It was to be determined at which thickness of a film with (100) faces the mean nearest-neighbour distance of Nb2CN (Imm2) comes to 2.0968 Å within 0.0020 Å. Calculations were performed with GPAW at the PBEsol level. Runs are available at 4.5, 6, 7.4 and 8.9 Å only.

The first run, at 4.5 Å, gave 2.0852 Å. A value below the target was obtained in the first run, which used a setting at one end of the range. The search is therefore continued on the one remaining side, with 7.4 Å. The result is 2.1226 Å. The target falls between the values obtained at 4.5 Å and 7.4 Å. An intermediate run at 6 Å gave 2.0968 Å. This lies within the tolerance, and the search is ended.